**Crystals of space group P4/mmm that contain lead: looking for a suitable maximum zone-centre phonon frequency without LO shift**

To find a crystal with a maximum zone-centre phonon frequency without LO shift of 115.67 cm⁻¹ (within 20.00 cm⁻¹) among 13 crystals of space group P4/mmm that contain lead, I ran MACE-MPA-0 calculations in MACE, one candidate after another. The candidates' volumes per atom, from calculations done earlier, are set out in this table:

```
candidate    volume per atom (Å³)
HfNiPb5                    26.066
Mg4PbSb2P2                 27.363
Cu6PbSb                    15.099
LaPbB12                    10.541
Sr2TiPbO6                  13.997
La2SnPbO6                  15.636
Ba2Ti3PbO9                 12.933
Ti3SnPb2O9                 12.479
Ba2RuPbO6                  15.203
HfRu2PbO6                  12.153
Ba3Hf2PbO9                 15.389
Ba4Hf5PbO15                14.773
TaFePb2O6                  13.281
```

I chose candidates with one trend in mind: in earlier results for crystals of space group P4/mmm that contain lead, those with a larger volume per atom tend to have a lower maximum zone-centre phonon frequency without LO shift.

The search began with HfRu2PbO6, giving 766.94 cm⁻¹. Too high, so I moved to a crystal with a larger volume per atom, namely HfNiPb5 (26.066 Å³), which gave 105.05 cm⁻¹. This crystal fits the target, so no further candidates needed checking.